## A search over crystals of two elements for a chosen bulk modulus

Here the question is which crystal among 15 crystals of two elements reaches a bulk modulus of 113.9 GPa, within 8.0 GPa. We calculate the bulk modulus candidate by candidate with PBEsol in the unnamed plane-wave code.

Earlier calculations already give the volume per atom for each candidate, as listed in the following table.

```
candidate    structure  volume per atom (Å³)
TiO2            rutile                  10.3
V2Mo       cubic Laves                  13.9
Al2Pt           I4/mmm                  14.9
TmMg3       Cu3Au type                  25.4
SnO2             I-42d                  22.1
GeSn4             R-3m                  32.4
AgSb2           P2_1/c                  28.7
Sn3N4             P31c                  16.9
ScH2          fluorite                   8.8
Si2C                Cm                  13.3
Ti3N2             R-3m                  10.9
GaIn3             Cmmm                  23.7
Ti3N            P6_322                  13.5
BaO          NiAs type                  19.9
Nb2Ni           I4/mcm                  15.2
```

Among crystals of two elements, earlier results show that the bulk modulus is mostly lower when the volume per atom is larger, which gives us a sensible order in which to test the candidates.

The calculation for Ti3N, our first candidate, yields 169.5 GPa.

The result lies above the target. Following the rule of thumb, we pick a crystal whose volume per atom is larger, namely BaO (19.9 Å³), and obtain 76.2 GPa.

A straight line through the last two results puts the target at a volume per atom of about 17.3 Å³. Nearest remaining: Sn3N4 (16.9 Å³), which gives 118.6 GPa.

This matches the target of 113.9 GPa, so the search stops after three runs.